Screening of crystals that contain cobalt for a target value of volume per atom

The aim is to identify which of 11 crystals that contain cobalt has a volume per atom of 11.16 Å³, within 0.20 Å³. The volume per atom is calculated for one candidate at a time with PET-OMat-S in UPET. The mean atomic mass of each candidate is already known and is listed below.

| candidate | structure | mean atomic mass (u) |
|---|---|---|
| LuInCo2 | Pmma | 101.9 |
| ScHfCo2 | Heusler | 85.3 |
| CoCu2Ag | P-6m2 | 73.5 |
| Al4CoNiPt2 | Amm2 | 77.0 |
| Al4CoNi2Rh | Imma | 48.4 |
| TiCo2Mo | Cmmm | 65.4 |
| ZnFe2Co4Si | R-3m | 55.1 |
| Al5CoNi2Pt2 | C2/m | 70.1 |
| Y2CoAg | P4/mmm | 86.2 |
| FeCo2Ni | Pmmm | 58.1 |
| NaLiCo2O4 | C2/m | 26.5 |

Among crystals that contain cobalt, a higher mean atomic mass has mostly been found together with a larger volume per atom in earlier results, and the search is guided accordingly.

1. A first calculation for ScHfCo2 gave a volume per atom of 15.50 Å³.
2. Since the value was above the target, FeCo2Ni was tried next, with a lower mean atomic mass of 58.1 u. The result was 11.05 Å³.

This is within the tolerance of the target, so this crystal is the one sought, and the search was ended after two runs.